Problem: which of 12 crystals that contain lanthanum has a density of 7.9 g/cm³, within 0.2 g/cm³? The density is calculated with MACE-MPA-0 in MACE 0.3.16, one candidate at a time. For each candidate, the mean atomic mass is already available:

```
candidate    structure  mean atomic mass (u)
Ba2Na3LaO6      P4/mmm                 48.21
LaSmPt2Rh2        Imm2                147.54
La3MgO           Pm-3m                 91.41
LaScB4C4          P4/m                 27.51
LaTaSn2O6         C2/m                 65.33
La3YO6              Cm                 60.16
LaTe         NiAs type                133.25
La2Bi           I4/mmm                162.27
La2Ni3            Cmce                 90.78
LaRhSn           P-62m                120.18
LaSb3O8             Cm                 52.68
LaIn3       Cu3Au type                120.84
```

In earlier results for crystals that contain lanthanum, the mean atomic mass and the density mostly rise together: a higher mean atomic mass, a higher density. This trend guides the search among the candidates. The first candidate is LaIn3. Its density comes out at 7.3 g/cm³. The last result is too low, so the next candidate has a higher mean atomic mass: LaTe, with 133.25 u. It gives 6.4 g/cm³. LaTe breaks the rule of thumb: its result is further from the target. Other factors than the mean atomic mass matter here. The search continues. Since the value is below the target, we move to a higher mean atomic mass and take La2Bi, whose mean atomic mass is 162.27 u. The result is 7.8 g/cm³. This is the crystal that was looked for. The search took three runs.